Search over biaxial strain in the (001) plane for a target density in Si5Ge2C3 (I-4m2)

We want to know the biaxial strain in the (001) plane at which Si5Ge2C3 (I-4m2) has a density of 3.891 g/cm³, to within 0.007 g/cm³. The runs below were done with PBEsol in VASP. Keep in mind that runs exist for -1.6, -0.8, 0, +0.8 and +1.6 % only.

Starting at 0 %, we obtain 3.877 g/cm³. The value so far is too low. Since stretching a crystal usually lowers its density, the next run moves to -0.8 %, which gives 3.912 g/cm³. No setting reaches the target. The neighbouring settings -0.8 % and 0 % give results on either side of 3.891 g/cm³, but neither is within the tolerance. The closer one is 0 %, with 3.877 g/cm³. A straight line between the two results reaches 3.891 g/cm³ at about -0.32 %.